### Target estimated Vickers hardness within crystals that contain gallium

Using PET-MAD-S 1.6 in UPET, candidates from 10 crystals that contain gallium are calculated in turn to find an estimated Vickers hardness of 6.6 GPa, within 0.4 GPa.

Each candidate and its formation energy, computed earlier:

```
candidate     structure  formation energy (eV/atom)
Al2GaIn3N6           Cm                      -0.695
Ga3In2Sb5           R3m                      -0.216
Al4Ga2Sb5As          Cm                      -0.284
GaB4N5              R3m                      -0.936
Ga5As4P           I-4m2                      -0.454
AlGaAsN            Pmm2                      -0.473
Ga2AsP             P3m1                      -0.472
Ga6Sb3As2P           Pm                      -0.308
Ga3InSb2P2          R3m                      -0.286
Al2Ga3In3Sb8         Cm                      -0.226
```

For crystals that contain gallium, earlier calculations found a lower estimated Vickers hardness mostly where the formation energy is higher. The next candidate is picked on that basis. The first candidate is Al2Ga3In3Sb8. Its estimated Vickers hardness comes out as 3.6 GPa. Since the value is too low, Al4Ga2Sb5As is tried next for its lower formation energy of -0.284 eV/atom. It gives 4.5 GPa. A linear estimate from the last two results points to a formation energy near -0.419 eV/atom. The closest remaining candidate is Ga5As4P, at -0.454 eV/atom, which gives 6.3 GPa. With 6.3 GPa for Ga5As4P, the search ends after three runs.